We search for the pressure that brings the lattice parameter a of Si11Ge3 (Imm2) to 3.854 Å within 0.004 Å, using PBEsol in VASP. The setup permits calculations at 0, 1.5, 3 and 6 GPa and at no other settings.

The first run, at 3 GPa, gives 3.836 Å. The current result is too low, and pressure usually shortens the lattice parameters. The search therefore tries 1.5 GPa next and obtains 3.855 Å.

This lies within the tolerance around the target of 3.854 Å, so the search stops after two runs. Exactly 3.854 Å falls at approximately 1.58 GPa when we interpolate between runs.